Search among crystals that contain cobalt for a target density of states near the Fermi level

Among 10 crystals that contain cobalt, one with a density of states near the Fermi level of 1.188 states/eV per atom (tolerance 0.030 states/eV per atom) is sought. Each candidate is calculated in turn at the PBEsol level in SIESTA. All calculations used geometries relaxed beforehand with LDA.

The mean atomic mass of each candidate is already known and is listed below.

```
candidate,structure,mean atomic mass (u)
CoGe,NiAs type,65.8
CrCoAs,P4/nmm,62.0
CoNiRuSi6,P3m1,43.0
Co3Pd4,C2/m,86.1
Al6CoCu,P-6m2,35.5
Fe3CoNiPd,Amm2,65.3
CoAg,WC type,83.4
Ca2FeCoO6,Fm-3m,29.1
NbAl6Co,C2/m,39.2
CoNi2Si6,Immm,38.3
```

For crystals that contain cobalt, earlier results indicate that a higher mean atomic mass mostly goes with a higher density of states near the Fermi level. The next candidate is chosen on this basis. The search starts with NbAl6Co, which gives 0.450 states/eV per atom. Too low. Moving to a higher mean atomic mass, the next run is CoAg (mean atomic mass 83.4 u), with a result of 1.173 states/eV per atom. This crystal is the one sought, and the search ends.